For Hf2Se3S (P3m1), the density is to be brought to 7.242 g/cm³, within 0.020 g/cm³, by varying the biaxial strain in the (0001) plane. Calculations with PBE+D3(BJ) in GPAW supply the values. Only the settings -2, -1, 0, +1 and +2 % can be computed.

A first calculation at 0 % yields 7.364 g/cm³.

The value so far is too high. Since stretching a crystal usually lowers its density, the next setting is +1 %. It gives 7.248 g/cm³.

This is within the tolerance, and the search ends.